### Selecting from films with (010) faces that contain aluminium by work function

Candidates from 13 films with (010) faces that contain aluminium are calculated one by one with PBEsol in GPAW until one has a work function of 4.01 eV within 0.03 eV. Earlier calculations give the following values of mean nearest-neighbour distance for the candidates.

| candidate | crystal structure | film | mean nearest-neighbour distance (Å) |
|---|---|---|---|
| TiAl6Ni(010) | C2/m | 9.8 Å | 2.5867 |
| Al3Cu(010) | C2/m | 5.6 Å | 2.5879 |
| AlIn2Sn3(010) | – | 10 Å, Al at the surface | 2.9381 |
| Al3Ga2(010) | Immm | 4.1 Å | 2.7510 |
| TiAl2(010) | Pmmn | 5.6 Å | 2.7491 |
| AlCuAg2(010) | Cm | 7.4 Å | 2.5545 |
| Al2Ga3Sb4As(010) | Cm | 6.4 Å | 2.5769 |
| Al5CoNi(010) | Cm | 5.6 Å | 2.3683 |
| Al3Ni2Pt(010) | Cmmm | 18.5 Å | 2.4965 |
| AlMo3(010) | Immm | 8.8 Å | 2.6193 |
| Y2Al2SiGe(010) | Amm2 | 4.0 Å | 2.6742 |
| TaAl2Pt(010) | Pmc2_1 | 5.7 Å | 2.6022 |
| AlB2AsP2(010) | Imm2 | 5.2 Å | 2.0708 |

The choice uses the trend found earlier for films with (010) faces that contain aluminium: a larger mean nearest-neighbour distance mostly comes with a smaller work function.

The search begins with Al5CoNi(010), with a work function of 4.41 eV. The value exceeds the target, so AlCuAg2(010), with a larger mean nearest-neighbour distance of 2.5545 Å, comes next and gives 4.39 eV. A larger mean nearest-neighbour distance should lower the result, so TiAl2(010) (2.7491 Å) is calculated next, giving 4.03 eV. It is thus the crystal sought, identified after three runs.